Finding the strain along [010] under uniaxial stress at which Al2In2P3N (Pmm2) reaches a target density

Which strain along [010] under uniaxial stress gives Al2In2P3N (Pmm2) a density of 4.17 g/cm³, within 0.01 g/cm³? Runs with HISS in the unnamed code are carried out until this is settled. The setup permits calculations at -3, -1.5, 0, +1.5 and +3 %, and no other values can be chosen.

We begin at 0 % and obtain 4.14 g/cm³. The value obtained so far is too low. Since stretching a crystal usually lowers its density, the next run uses -1.5 %, which gives 4.17 g/cm³. This agrees with the target of 4.17 g/cm³ within the tolerance, which concludes the search after two runs.